Target minimum direct gap: candidates from crystals of space group P4mm

This search goes through 11 crystals of space group P4mm one at a time, calculating the minimum direct gap with rSCAN in GPAW, until one reaches 3.06 eV within 0.10 eV. The crystal structures had been relaxed beforehand with r2SCAN. The mean atomic mass of every candidate is already known and is listed below.

| candidate | mean atomic mass (u) |
|---|---|
| ZrHfGe2O6 | 51.1 |
| Sr2ZrHfO6 | 54.1 |
| YSc2InN4 | 43.7 |
| ZrTiPb2O6 | 64.9 |
| HfPbO3 | 86.7 |
| ZrHfSn2O6 | 60.3 |
| PbZrO3 | 69.3 |
| Sc2AlInN4 | 36.0 |
| NaTi2BiO6 | 42.4 |
| SnPbO3 | 74.8 |
| ZrHfPb2O6 | 78.0 |

Previous results suggest that, for crystals of space group P4mm, the minimum direct gap is mostly larger where the mean atomic mass is higher. Candidates are picked with this in mind.

We begin with ZrHfSn2O6. Its minimum direct gap is calculated as 2.39 eV.

Below target, hence a candidate with a higher mean atomic mass: PbZrO3, with 69.3 u, giving 3.02 eV.

This is within tolerance, so the answer is PbZrO3, with 3.02 eV against a target of 3.06 eV. In all, two runs were needed.